Which of 13 crystals that contain indium gives an entropy at 298 K of 33.79 J/(K·mol of atoms)? We accept results within 0.90 J/(K·mol of atoms). Calculations use PET-OMAD-S in UPET 0.3.1, one candidate at a time. For each candidate, the mean nearest-neighbour distance is known from earlier calculations. The table lists these values.

| candidate | structure | mean nearest-neighbour distance (Å) |
|---|---|---|
| In4AsN3 | P-43m | 2.25 |
| Na2In2Se3S | Cm | 2.77 |
| InTlTe2 | I4/mcm | 3.01 |
| InNi | CsCl type | 2.69 |
| In2HgSe4 | I-4 | 2.61 |
| InBP2 | P-4m2 | 2.16 |
| InN | wurtzite | 2.16 |
| In2S3 | Cc | 2.46 |
| AlGa2InP4 | I-42m | 2.38 |
| AlInO3 | R3c | 1.93 |
| NaInS2 | R-3m | 2.70 |
| InAlSb2 | R3m | 2.70 |
| Lu3InC | Pm-3m | 2.56 |

We pick candidates using earlier results for crystals that contain indium. In that group, mean nearest-neighbour distances and entropies at 298 K mostly rise together.

First up is AlInO3, with an entropy at 298 K of 16.30 J/(K·mol of atoms).

This is too low. So we pick a crystal with a larger mean nearest-neighbour distance: In2S3, at 2.46 Å. It gives 33.62 J/(K·mol of atoms).

This crystal matches the target within the tolerance. The search is done.